Our aim is to find the share of Sn replaced by Pb at which MnCoSn2 (Heusler) has a density of states near the Fermi level of 0.996 states/eV per atom, within 0.009 states/eV per atom. To this end we carry out a series of vdW-DF calculations in SIESTA. The starting point for these calculations was a set of structures already relaxed with PBEsol. The only settings at which we can run the calculation are 0, 6.25, 12.5 and 25 %.

Starting at 12.5 %, we obtain 1.053 states/eV per atom.

This is too high, and a single run does not tell us which way to move, so we make a second run at 0 %. It gives 1.179 states/eV per atom.

Having gone the wrong way with the last step, we now run at 25 %, on the other side, and obtain 1.001 states/eV per atom.

This meets the target of 0.996 states/eV per atom within the tolerance, which brings the search to an end.